**Band gap of crystals that contain silicon: selection of a candidate**

Which of 10 crystals that contain silicon has a band gap of 1.1 eV, within 0.2 eV? Candidates are calculated one at a time with PBE0@PBE in GPAW. The calculations used crystal structures relaxed with PBE.

The following table gives the known mean atomic mass of every candidate.

```
candidate          mean atomic mass (u)
ZrSiO4 (I4_1/amd)                 30.55
SiGe5 (Imm2)                      65.21
SiGe2PbSe5 (Cm)                   86.16
Hf5SiN8 (I-4)                     73.76
Si4Ge (Cm)                        36.99
CdSiGeSnO7 (P1)                   40.35
ZrHfSi2O8 (I-4m2)                 37.82
SiSn3O8 (Pmmm)                    42.68
HfSi2GeO8 (I-4m2)                 36.27
Li2ZnSi2O6 (P2)                   21.04
```

The choice was guided by earlier results for crystals that contain silicon, in which a higher mean atomic mass mostly comes with a smaller band gap. SiSn3O8 is calculated first. Its band gap is 3.3 eV. Too high a value calls for a higher mean atomic mass. The next candidate, SiGe5 with 65.21 u, gives 1.3 eV. This crystal is therefore the one that was looked for.